**Finding the strain along [110] under uniaxial stress at which PbTiO3 (P4mm) reaches a target density**

At which strain along [110] under uniaxial stress the density of PbTiO3 (P4mm) comes to 7.865 g/cm³, within 0.008 g/cm³, is settled here by calculations with PBEsol in VASP 6.6.1. Within this work, runs are possible at -1.6, -0.8, 0, +0.8 and +1.6 % and at no other settings.

At 0 %, the first run yields 7.997 g/cm³. This is too high, and a single run does not show which way to go, so a second run is made at -1.6 %. It gives 7.865 g/cm³. Since this result is close enough to the target of 7.865 g/cm³, the search ends.